In this example we had 16 films that contain oxygen and wanted to find one with an electron affinity of 5.15 eV, within 0.20 eV. We calculated the electron affinity with r2SCAN+D3(BJ) in the unnamed code, one candidate at a time.

Earlier calculations had given us the band gap for each candidate. The table below lists them.

```
candidate       crystal structure                   film  band gap (eV)
SiGeO4(010)                  Cmmm                 12.2 Å           3.19
LiNbO3(10-11)                 R-3                  8.7 Å           4.10
Na2Be2O3(001)              P2_1/c                  4.9 Å           3.60
SrCaO4(100)                  I422                 12.1 Å           2.93
ZrTiO4(100)                 I-4m2                  3.9 Å           4.07
CaRu2O6(11-20)              P-31m                 10.4 Å           0.28
MgTiO3(11-20)                 R3c                  7.6 Å           3.47
Li2VO2F(110)                 C2/m                  7.9 Å           0.65
CdSO4(100)                 Pmn2_1                 16.3 Å           3.65
Al2O3(10-11)                 R-3c                  6.0 Å           6.05
ScZrTaO6(100)              P4_2nm                  9.6 Å           4.08
BeO(101)                 P4_2/mnm                 11.6 Å           6.28
ZrSO(100)                  P4/nmm                 19.9 Å           1.44
Nb2O5(010)                   Pmmn                 19.3 Å           1.62
Si5S2O8(10-10)                  –  7 Å, S at the surface           1.82
LiTaO3(11-20)                 R3c                 10.3 Å           4.02
```

Among films that contain oxygen, a larger band gap had mostly gone together with a smaller electron affinity in earlier results. This pattern helped us decide which candidate to try.

As the first candidate we took LiTaO3(11-20). The result was 3.24 eV.

Since the value was too low, the next candidate needed a smaller band gap. We took Nb2O5(010) (1.62 eV), which gave 4.46 eV.

The last value was too low, so we looked for a smaller band gap. With 0.65 eV, Li2VO2F(110) fit, and it gave 2.55 eV.

Against the rule of thumb, Li2VO2F(110) took us further from the target. This showed that the band gap alone did not decide the result, and the search went on. We were below the target. Following the rule of thumb, we tried CaRu2O6(11-20), whose band gap of 0.28 eV is smaller. The result was 5.10 eV.

Its result fell within the tolerance of the target, and we ended the search after four runs.